Which share of Ta replaced by Zr gives TaC (rock salt) the wanted transverse speed of sound

Using UPET 0.3.1 with PET-OMAD-S, we vary the share of Ta replaced by Zr for TaC (rock salt) until its transverse speed of sound comes to 3.68 km/s, within 0.08 km/s. We can run the calculation at 0, 25, 50, 75 and 100 %, but not at any other setting.

At 100 %, the first result is 4.58 km/s. Run one was made at the edge of the available settings. Its value was too high, which leaves settings on one side only. Setting 75 % comes next and gives 4.31 km/s. A straight line through the last two runs reaches the target at about 17 %. The nearest available setting is 25 %, which gives 3.54 km/s. The target lies between the results at 25 % and 75 %, so we run at 50 %, which lies between them. It gives 3.93 km/s. The search ends without a match. Settings 25 % and 50 % are neighbours, and their results enclose 3.68 km/s, yet both fall outside the tolerance. Closest is 25 % at 3.54 km/s. Linear interpolation puts the target near 34 %.